**Selecting from crystals of space group Fm-3m by formation energy**

Target: a formation energy of -2.725 eV/atom, within 0.100 eV/atom, among 12 crystals of space group Fm-3m. Candidates are run one by one with MACE-MPA-0 in MACE.

Known mean nearest-neighbour distance of the candidates, from earlier calculations, is listed below.

| candidate | mean nearest-neighbour distance (Å) |
|---|---|
| Mg2ZrPbO6 | 2.23 |
| LuNbPb2O6 | 2.22 |
| ZrGe2SnO6 | 2.20 |
| FeNi6Pt | 2.55 |
| Sc6In2O | 2.44 |
| FeW3 | 2.69 |
| CrMo3 | 2.67 |
| Ca6SiCO2 | 2.53 |
| La2AlFeSe6 | 2.62 |
| FeCo3 | 2.46 |
| SrCaHf2O6 | 2.23 |
| Sr2AlSbO6 | 2.11 |

The choice is guided by earlier results for crystals of space group Fm-3m: where the mean nearest-neighbour distance is larger, the formation energy is mostly higher as well. FeCo3 is run first and yields 0.028 eV/atom. Too high, so next is Sr2AlSbO6, with its smaller mean nearest-neighbour distance (2.11 Å). It comes out at -2.672 eV/atom. The match to -2.725 eV/atom identifies this crystal as the one sought. Two runs were made in all.